At which thickness of a film with (11-20) faces does the surface energy of CoAg (WC type) reach 0.89 J/m², within 0.01 J/m²? You answer this with PBE calculations in VASP. For this task, you pick your runs from 4.1, 5.4, 6.8 and 8.1 Å and from nothing else.

You start at 4.1 Å and obtain 1.14 J/m².

The first value is too high, and the setting behind it already lies at the edge of the range. The remaining candidates all lie on one side, and 5.4 Å comes next. It yields 1.04 J/m².

Still short of the target, you push on to 6.8 Å. The result is 0.97 J/m².

The direction is right and the step too small. A run at 8.1 Å, further on, gives 0.89 J/m².

That meets the target within the tolerance. The search ends here, after four runs.